**Setting the share of Sb replaced by Bi to reach a wanted lattice parameter c for LaAgSb2 (P4/nmm)**

Here is a search problem. For LaAgSb2 (P4/nmm), at which share of Sb replaced by Bi does the lattice parameter c come to 10.375 Å within 0.002 Å? The runs use PET-OMAD-S in UPET 0.3.1. For this exercise, a calculation can be done at 0, 6.25, 12.5 and 25 %, but not in between or beyond these values.

We start at 12.5 %. The result is 10.354 Å. We are below the target and need a second point to find the direction. At 25 %, the result is 10.328 Å. A linear estimate from the last two runs puts the target at roughly 2.4 %. The nearest setting we can use is 0 %, which gives 10.375 Å. That is close enough to the target of 10.375 Å, and we can stop.